### Tuning the volume per atom of ScAlN2 (P4/mmm) through the biaxial strain in the (001) plane

The question was which biaxial strain in the (001) plane brings the volume per atom of ScAlN2 (P4/mmm) to 10.4 Å³, give or take 0.1 Å³. I answered it with r2SCAN runs in VASP. The calculations can only be done at -2.4, -1.2, 0, +1.2 and +2.4 %, so those are the values to pick from.

First I tried 0 %. The result was 10.1 Å³. We are too low at this point. It is known that stretching a crystal usually gives it more volume. That points to +1.2 %, which gives 10.2 Å³.

From the last two runs, a linear estimate gives roughly +3.6 %. So I ran +2.4 %, the nearest setting. That gave 10.4 Å³. This lies within the tolerance of the target. The search took three runs.